This section identifies which of 11 crystals of four elements reaches a band gap of 3.9 eV to within 0.2 eV. Each candidate is calculated in turn with optB88-vdW in VASP. The calculations start from structures previously relaxed with r2SCAN+D3(BJ).

The candidates and their known mean atomic mass are as follows.

```
candidate           mean atomic mass (u)
Al2Ga6TeSe7 (P3m1)                 72.04
TaMoSeS3 (P3m1)                    75.34
SnH9C3I (P2_1/m)                   20.77
NbIr2BiS8 (Pmn2_1)                 78.57
GaIn2Se2S2 (P3m1)                  74.49
SnH9C3Cl (P2_1/m)                  14.23
SeC2S2N2 (Pnma)                    27.88
TaNbMo2S8 (Pm)                     60.19
SnH9C3Br (P2_1/m)                  17.41
NaTi2HO5 (Cm)                      22.19
NaHf2HO5 (Cm)                      51.22
```

Among crystals of four elements, a higher mean atomic mass mostly goes with a smaller band gap, according to earlier results. The search uses this trend.

The first candidate is TaMoSeS3, with a calculated band gap of 0.0 eV. Since the result falls short of the target, the next candidate has a lower mean atomic mass. This is NaTi2HO5 (22.19 u), which gives 0.2 eV. To raise the result, we select SnH9C3Cl, with a lower mean atomic mass of 14.23 u. Its value is 4.7 eV. Linear estimation from the last two results points to a mean atomic mass of about 15.65 u. We take SnH9C3Br, whose mean atomic mass of 17.41 u is the closest available, and obtain 4.3 eV. Being above the target, the result calls for a higher mean atomic mass. The next candidate, SnH9C3I at 20.77 u, gives 3.8 eV. The search is thus complete after five runs, with this crystal as the result.